## Which biaxial strain in the (001) plane brings ZrHf3Se2S6 (Pm) to the wanted mean nearest-neighbour distance?

This report tracks a search: we vary the biaxial strain in the (001) plane for ZrHf3Se2S6 (Pm) until its mean nearest-neighbour distance reaches 2.538 Å within 0.002 Å, calculating with LDA in SIESTA 5.4.2. At present the workflow accepts just the settings 0, +1.5, +3 and +4.5 %.

We begin with a run at 0 %, which gives 2.527 Å.
The last run leaves the value too low. It is known that stretching a crystal usually moves its atoms apart. Accordingly, the next run takes +3 %, giving 2.549 Å.
The last two runs define a straight line that meets the target at roughly +1.5 %. We take +1.5 %, the nearest available setting, and obtain 2.538 Å.
This lies within the tolerance, and the search closes after three runs.